For TiSiC2 (P3m1), we look for the biaxial strain in the (0001) plane giving a mean nearest-neighbour distance of 1.9494 Å, accepting results within 0.0008 Å. The calculations use PET-OMat-S in UPET. Calculations can be carried out only at -1, 0, +1 and +2 %, so any answer is restricted to these settings.

We start at −1 %, which gives 1.9438 Å. At this point the result is too low. It is known that stretching a crystal usually moves its atoms apart, so the search moves to +1 %, obtaining 1.9551 Å. A straight line through the last two runs reaches the target at about 0.0 %. The nearest available setting is 0 %, which gives 1.9499 Å. That is within the tolerance of the target value, and no further runs are needed.